Using VASP with r2SCAN+D3(BJ), several runs were made to find the biaxial strain in the (001) plane at which NbWSe2S2 (Pm) has a density of 7.007 g/cm³, allowing a difference of 0.010 g/cm³. Only a fixed set of settings is available for the runs, namely -0.8, 0, +0.8 and +1.6 %.

The search starts at 0 %, where the result is 6.915 g/cm³.

Because stretching a crystal usually lowers its density, and the value at this point is too low, it makes sense to move to -0.8 %. This run gave 7.012 g/cm³.

This result is close enough to the target of 7.007 g/cm³, and the search stops after two runs.